Using LAK in VASP 6.6.1, we look for the biaxial strain in its plane that brings the electron affinity of GaS (single layer) to 3.92 eV, within 0.04 eV. The calculations start from crystal structures that PBE has already relaxed. We treat the settings as a discrete list: 0, +1.5, +3 and +4.5 %. A run at any value outside this list is not possible.

A first calculation at 0 % gives 3.50 eV. Our first choice is the setting at one end of the range, and the result is too low. Only one side is left to search. We continue with +1.5 %, which gives 3.61 eV.

The last two runs, joined by a straight line, put the target at about +5.7 %. We take +4.5 % as the nearest setting and find 4.21 eV. A straight line through the last two runs reaches the target at about +3.0 %. The nearest available setting is +3 %, which gives 3.91 eV. This result meets the target within the tolerance, and the search ends.